## A target volume per atom among crystals of space group Amm2

Among 10 crystals of space group Amm2, we seek one with a volume per atom of 16.62 Å³, allowing a deviation of 0.10 Å³. Each candidate is calculated separately with r2SCAN, using GPAW 26.7.0. The known mean atomic masses of the candidates are given in the table that follows.

| candidate | mean atomic mass (u) |
|---|---|
| In4SbAs3 | 101 |
| Ta3Nb3Ga4 | 110 |
| Ti3Cu5IrW | 84 |
| Mo2Si3Ge | 58 |
| Ti2NiPd3Ge3 | 77 |
| Zr3CoPd2Ge3 | 85 |
| Ta3CoPd2Ge3 | 115 |
| TaV2CN2 | 54 |
| Ba2TiPbO6 | 63 |
| TaCr2WP4 | 74 |

For crystals of space group Amm2, earlier results show that the mean atomic mass and the volume per atom mostly rise together, with a higher mean atomic mass usually meaning a larger volume per atom. This pattern guided which candidates were tried. For In4SbAs3, the first crystal tried, the result is 30.04 Å³. That result is too high, so the next candidate is a crystal with a lower mean atomic mass: TaV2CN2, whose mean atomic mass is 54 u. It gives 9.57 Å³. The last two results, joined by a straight line, point to a mean atomic mass of about 70 u. Since TaCr2WP4 comes nearest among those left, with 74 u, it is calculated next and gives 13.73 Å³. According to a linear estimate based on the last two results, a mean atomic mass of about 88 u should meet the target. Of the remaining candidates, Zr3CoPd2Ge3 lies closest at 85 u, and the calculation returns 16.56 Å³. This crystal is the one that was looked for, and the search stopped here.